Which biaxial strain in the (0001) plane gives Cr2AlC (P6_3/mmc) a mean nearest-neighbour distance of 2.1195 Å, within 0.0010 Å? To find out, we ran r2SCAN calculations in VASP at several settings. The calculations are restricted to the following settings: -1.2, 0, +1.2 and +2.4 %.

The initial setting is 0 %, and it gives 2.1274 Å. Because stretching a crystal usually moves its atoms apart, a result that is too high tells us which side of the range to try next. We therefore choose −1.2 % and obtain 2.1199 Å. This lies within the tolerance, which completes the search.